The goal is the biaxial strain in the (0001) plane at which Zn3In2S6 (P3m1) has a mean nearest-neighbour distance of 2.374 Å, to within 0.002 Å. Runs use PBE+D3(BJ) in VASP 6.6.1. Runs are restricted to 0, +1.2, +2.4 and +3.6 %, and no other settings can be requested.

Starting at +3.6 %, the result is 2.406 Å. So far the result is too high. It is known that stretching a crystal usually moves its atoms apart, so +2.4 % is the next setting to try. It gives 2.396 Å. A linear estimate from the last two points puts the target near -0.2 %. We run at 0 %, the closest setting, and get 2.375 Å. This is within tolerance: 0 % gives 2.375 Å against a target of 2.374 Å, after three runs.